Which of 9 crystals of space group Pmm2 has a density of states near the Fermi level of 0.72 states/eV per atom, within 0.02 states/eV per atom? The density of states near the Fermi level is calculated for one candidate at a time with TPSS in VASP.

As a starting point, the table below gives the volume per atom of each candidate, taken from earlier calculations.

```
candidate  volume per atom (Å³)
VWGe2                    14.884
InBAsP                   19.145
TaSiC2                   11.575
In4AsN3                  18.577
CoNiSi2                  11.095
GaBSbAs                  20.834
VWC2                      9.867
GeSiC2                   11.792
PtIrW2                   15.002
```

Among crystals of space group Pmm2, a larger volume per atom has mostly gone together with a lower density of states near the Fermi level in earlier results, and the choice of candidates is guided by this.

The search begins with PtIrW2. Its density of states near the Fermi level is 0.48 states/eV per atom. Because this is too low, the search moves to CoNiSi2, a crystal with a smaller volume per atom of 11.095 Å³. Its result is 0.31 states/eV per atom. With CoNiSi2, the value moves away from the target rather than toward it, showing that the volume per atom is not the only factor. The search goes on. With the result below the target, we continue with VWC2, whose volume per atom is smaller at 9.867 Å³. It gives 0.73 states/eV per atom. With this result, the crystal sought has been found, after three runs in total.